**Finding a given shear modulus within crystals of space group P4mm that contain oxygen**

Which of 11 crystals of space group P4mm that contain oxygen has a shear modulus of 82 GPa, within 2 GPa? The shear modulus is calculated with PET-OMat-S in UPET, one candidate at a time.

Earlier calculations provide these volumes per atom for the candidates:

```
candidate,volume per atom (Å³)
Ba2ZrTiO6,14.2
NbRuMo2O10,14.0
TiNbMo2O10,14.6
Ba2HfTiO6,14.1
KTaSO2,18.9
ReMoO6,13.9
KSbSO2,19.5
ZrTiPb2O6,14.3
Ba2TiSnO6,14.1
WMoP2O10,12.1
CrTeO6,13.4
```

For crystals of space group P4mm that contain oxygen, earlier results show volume per atom and shear modulus mostly moving in opposite directions. A larger volume per atom therefore points to a lower shear modulus.

First calculated is Ba2HfTiO6: 90 GPa. Since the result lies above the target, TiNbMo2O10 comes next, with a larger volume per atom of 14.6 Å³. Its value is 36 GPa. A linear estimate gives a volume per atom of about 14.2 Å³ for the target. Among those left, Ba2ZrTiO6 with 14.2 Å³ is closest, and its value is 84 GPa. This crystal fits the target, and no further candidates are needed.